The task is to tune the pressure for Fe3Ni (Fm-3m) until its volume per atom is 11.264 Å³, give or take 0.060 Å³. Each run is a CHGNet 0.3.0 calculation in the chgnet package. Runs are possible only at 0, 3, 6, 9 and 12 GPa.

At 0 GPa, the first run gives 11.569 Å³. We try 3 GPa next, because the value is too high and pressure lowers the volume per atom. The run gives 11.291 Å³. The result lies within the tolerance, so the search is over.